## Finding a prescribed electron affinity within films that contain oxygen

The task is to find, among 9 films that contain oxygen, a crystal whose electron affinity is 4.68 eV, with a tolerance of 0.10 eV. Each candidate is calculated in turn using HSEsol in VASP. Before these calculations, the structures were relaxed with r2SCAN. Earlier calculations give the band gap for every candidate, as set out in the following table.

| candidate | crystal structure | film | band gap (eV) |
|---|---|---|---|
| CdO(11-20) | wurtzite | 3.6 Å | 2.38 |
| LiGaPb2O6(10-10) | P-31m | 9.3 Å | 1.70 |
| SrBiIO2(100) | Cmcm | 8.8 Å | 1.90 |
| MgSb2O6(100) | P4_2/mnm | 9.4 Å | 3.36 |
| Y2ScAlO6(11-20) | P-6m2 | 7.1 Å | 4.61 |
| ZrTiO4(010) | P2_1/m | 5.8 Å | 5.67 |
| HfSnO4(010) | Pnc2 | 9.8 Å | 3.95 |
| BiVO4(110) | I4_1/amd | 5.2 Å | 4.69 |
| MgV2O6(010) | C2/m | 5.2 Å | 4.12 |

Earlier results for films that contain oxygen show that those with a larger band gap mostly have a smaller electron affinity. This guides the choice of the next candidate. Starting with HfSnO4(010), we obtain an electron affinity of 4.86 eV. The result is above the target. We therefore move to a larger band gap and take MgV2O6(010) (4.12 eV), which gives 4.73 eV. At 4.73 eV, the result for MgV2O6(010) is close enough to 4.68 eV, and two runs were needed to find it.